**Determination of the biaxial strain in the (100) plane that gives Cu3SbS4 (I-42m) a prescribed volume per atom**

For Cu3SbS4 (I-42m), the biaxial strain in the (100) plane is sought at which the volume per atom equals 19.234 Å³, within 0.010 Å³. Calculations with PBEsol, carried out in the unnamed code, provide the answer. Calculations can be performed only at the following settings: 0, +0.8, +1.6 and +2.4 %.

Starting at +0.8 %, one obtains 19.049 Å³. The next run uses +1.6 % and gives 19.146 Å³. This setting was chosen because the value so far was too low, and stretching a crystal usually gives it more volume. On a linear estimate from the preceding two runs, the target should be met near +2.33 %. The next run is at +2.4 %, the nearest setting available, and gives 19.239 Å³. The deviation from the target is within the tolerance, and the search ends here.